The goal is to find which of 9 crystals that contain aluminium has an elastic constant C44 of 36 GPa, within 3 GPa. The elastic constant C44 is calculated with r2SCAN+D4 in the unnamed plane-wave code, one candidate at a time. For each candidate, the mean nearest-neighbour distance is already known from earlier work. The table shows these values.

```
candidate,mean nearest-neighbour distance (Å)
AlAs (zinc blende),2.45
Al2TeSe (P-6m2),2.55
Al3BP4 (P-43m),2.17
Al3BAs4 (P-43m),2.26
AlGaS3 (R3c),2.37
GaAlAs2 (R3m),2.45
GaAlSb2 (R3m),2.65
Al3BN4 (P-43m),1.74
Al2SeS (P-6m2),2.38
```

Among crystals that contain aluminium, a larger mean nearest-neighbour distance mostly goes with a lower elastic constant C44. This is known from earlier results. It helps us choose the next candidate.

The first crystal to be calculated is Al2SeS. It gives 7 GPa. This is too low. The next choice is Al3BAs4, which has a smaller mean nearest-neighbour distance of 2.26 Å. Its result is 69 GPa. Following a linear estimate, the target should lie at a mean nearest-neighbour distance of about 2.32 Å. No remaining crystal is closer to this than AlGaS3, at 2.37 Å. Its result is 38 GPa. The search ends with AlGaS3. Its value of 38 GPa meets the target.